Determination of the biaxial strain in the (0001) plane required for a target volume per atom in NbMo3N4 (P-6m2)

The aim was to identify the biaxial strain in the (0001) plane at which NbMo3N4 (P-6m2) has a volume per atom of 10.302 Å³, within 0.010 Å³. To this end, PET-OMat-S calculations were carried out with UPET 0.3.1. Runs can be performed only at the settings -0.5, 0, +0.5 and +1 %, and no intermediate values are accessible.

The first calculation, performed at +0.5 %, yielded 10.378 Å³.
The value obtained so far was too high. Since stretching a crystal usually gives it more volume, the search moved to 0 %, which gave 10.303 Å³.
This result agrees with the target within the tolerance, so that no further runs were required.